This page records a search among 12 crystals that contain niobium for an effective hole mass of 0.85 mₑ (tolerance 0.07 mₑ). Each candidate was calculated individually with mBJ as implemented in VASP. All calculations start from structures relaxed with PBE.

The following table lists the band gap of each candidate, taken from earlier calculations.

```
candidate  structure  band gap (eV)
TaNbH2O6         R-3           3.00
NbGaPb2O6     P4/mmm           1.80
Lu2TaNbO8         P2           4.58
TaNbAg2O6       P4/m           1.54
KLiNb2O6          R3           3.39
Li2TaNbO6        R-3           3.67
KNbSe3           R3m           0.35
YNbO4          P-4m2           2.62
ScNbO4         P-4m2           2.82
KLiTaNbO6         R3           3.47
TaNbS5            Cm           0.84
TaNbN2          Imm2           0.64
```

The selection is guided by earlier results for crystals that contain niobium: in these, a larger band gap mostly goes with a larger effective hole mass.

1. Starting with KLiNb2O6, the result is 1.98 mₑ.
2. The next candidate is TaNbAg2O6, selected for its smaller band gap of 1.54 eV, since the previous value was too high. Its result is 1.42 mₑ.
3. The value lies above the target. TaNbN2, whose band gap is smaller at 0.64 eV, is therefore calculated next and gives 0.21 mₑ.
4. The last two results define a straight line. It reaches the target at a band gap of about 1.12 eV. Among those left, TaNbS5 is closest, at 0.84 eV, and gives 1.07 mₑ.

The search ends here without a match. Going by the results so far and the rule that guided the search, the wanted crystal should have a band gap between 0.64 eV and 0.84 eV, but none of the untried candidates falls in that range. The closest result was that of TaNbS5, at 1.07 mₑ.